The aim is to find the share of Si replaced by Sn at which the maximum zone-centre vibration frequency of Si3N4 (P6_3/m) reaches 800.9 cm⁻¹, within 10.0 cm⁻¹. This is determined by a series of MACE-MPA-0 calculations in MACE 0.3.16. Within this study, a crystal can be evaluated at 16.7, 50, 83.3 and 100 % only.

The search begins at 16.7 %, where the result is 999.8 cm⁻¹.

The first run lay at the limit of the available settings, and its value is too high. Of the settings left, 50 % is taken next. The result is 853.3 cm⁻¹.

The direction of the last step was correct, but its size was insufficient. At 83.3 %, further along, the result is 796.8 cm⁻¹.

This agrees with the target of 800.9 cm⁻¹ within the tolerance, and the search ends after three runs.